## A screen of crystals that contain lead for a chosen density

This search asks which of 10 crystals that contain lead reaches a density of 4.59 g/cm³, within 0.30 g/cm³. The density is computed for a single candidate at each step, with PBE in VASP.

The table below gives the known mean atomic mass of each candidate.

| candidate | mean atomic mass (u) |
|---|---|
| ZrPbO4 (P6/mmm) | 60.4 |
| BaPbH (P4/mmm) | 115.2 |
| Mo3Pb (Cu3Au type) | 123.8 |
| Re3Pb (Cu3Au type) | 191.5 |
| Sn3PbS4 (P1) | 86.4 |
| TiPbO4 (Cmc2_1) | 53.2 |
| Pb3Te2Se (Cmcm) | 159.3 |
| PbSe (CsCl type) | 143.1 |
| PbO (P-3m1) | 111.6 |
| PbTeS4 (Cmmm) | 77.2 |

Earlier results give us a hint for crystals that contain lead. Those whose mean atomic mass is higher mostly have a density that is higher, so we pick candidates with that in mind. The first candidate is PbSe, with a density of 8.80 g/cm³. Since the result is above the target, we pick a crystal with a lower mean atomic mass, namely Sn3PbS4 (86.4 u). It gives 5.54 g/cm³. A linear estimate from the last two results points to a mean atomic mass near 69.9 u. Among those left, PbTeS4 is closest with 77.2 u, and its result is 4.75 g/cm³. With this result within the tolerance, we have found our crystal after three runs in total.